We search 10 point defects in crystals that contain antimony for a maximum gap near the Fermi level of 0.30 eV, within 0.02 eV. Each candidate is calculated in turn with PBE in Quantum ESPRESSO 7.5. The distance to the site's neighbours of each candidate is known from earlier calculations. The values are listed below.

| candidate | crystal structure | defect | mean distance to neighbours (Å) |
|---|---|---|---|
| Al2SbAs | R3m | Te-doped, cell of 28 atoms | 2.737 |
| Al5SbAs4 | R3m | P-doped, cell of 30 atoms | 2.430 |
| B2SbAs | P-4m2 | 10% Ge | 2.138 |
| BaCdSbF | P4/nmm | 25% Te | 3.050 |
| Cs2BiSbO4 | C2 | 6.25% N | 2.014 |
| Sb2Te3 | – | 25% Si, sheet | 2.897 |
| InAlSb2 | R3m | Sn-doped, cell of 28 atoms | 2.729 |
| ScNiSb | half-Heusler | Pb-doped, cell of 24 atoms | 2.708 |
| CuSbS2 | Pnma | 12.5% Zn | 2.363 |
| BiSbSe3 | – | 25% Mn, sheet | 2.645 |

For point defects in crystals that contain antimony, a larger distance to the site's neighbours mostly goes with a smaller maximum gap near the Fermi level. The search uses this trend to pick candidates.

First comes P-doped Al5SbAs4. Its result is 0.67 eV.

This is too high. So a crystal with a larger distance to the site's neighbours is next: Pb-doped ScNiSb, with a distance to the site's neighbours of 2.708 Å. It gives 0.24 eV.

A straight line through the last two results puts the target at a distance to the site's neighbours of about 2.669 Å. Of the crystals left, BiSbSe3 with 25% Mn comes nearest, with 2.645 Å. It gives 0.30 eV.

This meets the target of 0.30 eV, so the search ends here.